# Screening crystals of space group Pmn2_1 that contain carbon for a target bulk modulus

Among 9 crystals of space group Pmn2_1 that contain carbon, one with a bulk modulus of 93.1 GPa, within 6.0 GPa, is sought. Calculations with PET-OMat-S in UPET are run one candidate at a time.

Earlier calculations report the formation energy for all candidates. The values are collected in the following table.

```
candidate  formation energy (eV/atom)
ZnGeB2C                         0.431
TaVCN                          -0.750
HgGeB2C                         0.521
CdGeB2C                         0.526
Co2CS                           0.091
SiCN2                          -0.062
Ti2SiC                         -0.525
ZrHfC                          -0.646
Co2TeC                          0.251
```

Among crystals of space group Pmn2_1 that contain carbon, a higher formation energy mostly goes with a lower bulk modulus. This follows from earlier results and guides the search.

1. First, TaVCN is calculated. The result is 300.9 GPa.
2. The value exceeds the target. CdGeB2C, whose formation energy is higher at 0.526 eV/atom, is calculated next. It gives 89.5 GPa.

This is the crystal we were looking for. No more candidates are needed.